# Fermi velocity of MnPt3 (Cu3Au type) and the pressure required for a given value

The Fermi velocity of MnPt3 (Cu3Au type) is to be brought to 4.88 ×10⁵ m/s, within 0.01 ×10⁵ m/s, by adjusting the pressure. Each run is an r2SCAN calculation in VASP 6.6.1. Results can be obtained at 0, 3, 6 and 12 GPa and at no other setting.

The search begins at 3 GPa, which gives 4.81 ×10⁵ m/s. The value falls short of the target. As one run does not reveal the direction, 6 GPa is tried next, giving 4.88 ×10⁵ m/s. This falls within the tolerance of the target, so the search ends.